**Elastic constant C11 across crystals of four elements and the search for a target value**

Using SevenNet-0 in SevenNet 0.13.0, the elastic constant C11 of 12 crystals of four elements is calculated one at a time until one comes to 166.90 GPa, within 10.00 GPa. We already have the mean nearest-neighbour distance of each candidate from earlier calculations. I have listed them here:

```
candidate    structure  mean nearest-neighbour distance (Å)
La2AlBiO6       P4/mmm                                2.129
Al2CuIrRu2      P4/mmm                                2.590
Ti3V3Si2Ge         P-6                                2.508
InNi2CuBi         P3m1                                2.564
CoNiSiGe          P4mm                                2.360
Ta3Co3SiGe2        P-6                                2.447
YScAl2O6            R3                                1.948
Hf2MoCN2         P-3m1                                2.241
CdSn2Te2Se        P3m1                                3.043
GaAuTeSe           R3m                                2.543
CdPbSeS            R3m                                2.869
Mg4HfGeO8         P3m1                                1.917
```

What helps here is that, for crystals of four elements, earlier results show a larger mean nearest-neighbour distance mostly going with a lower elastic constant C11. I picked candidates on that basis. The first calculation, for CdPbSeS, gave 75.37 GPa. Since the result is below the target, I moved to a smaller mean nearest-neighbour distance and took GaAuTeSe (2.543 Å), which gave 69.05 GPa. Against the rule of thumb, GaAuTeSe took the result further from the target. So the mean nearest-neighbour distance is only part of the picture, and the search continues. Since the result is below the target, I moved to a smaller mean nearest-neighbour distance and took La2AlBiO6 (2.129 Å), which gave 173.05 GPa. That matches the target of 166.90 GPa within the tolerance, so this is the crystal I was looking for. It took three runs to find it.